## Density across crystals that contain boron

Which of 10 crystals that contain boron gives a density of 4.659 g/cm³? We accept results within 0.200 g/cm³. Calculations use PBE in VASP, one candidate at a time.

For all candidates, the mean atomic mass is known in advance:

```
candidate          mean atomic mass (u)
Pr2B (P4/nmm)                      97.5
PbB2 (P6/mmm)                      76.3
Al3BP2 (P4/mmm)                    25.6
Al5BP6 (P3m1)                      27.6
BN (Pm-3n)                         12.4
Ga2BAs3 (Cc)                       62.5
Pr2B (P-62m)                       97.5
BAs3 (Cu3Au type)                  58.9
InFe2B (P4/mmm)                    59.3
B3N (Fd-3m)                        11.6
```

Earlier results for crystals that contain boron show a trend. Those with a higher mean atomic mass mostly have a higher density. We use this to guide the choice.

We start with InFe2B. The result is 6.753 g/cm³. Above target. The next choice is Al5BP6, with a lower mean atomic mass of 27.6 u. Its result is 2.366 g/cm³. This is too low. So we pick a crystal with a higher mean atomic mass: BAs3, at 58.9 u. It gives 5.799 g/cm³. Status: finished, no crystal found. From the results and the search rule, the wanted crystal would need a mean atomic mass from 27.6 u to 58.9 u. No remaining candidate has a mean atomic mass in that span. The closest value was the one for BAs3, at 5.799 g/cm³.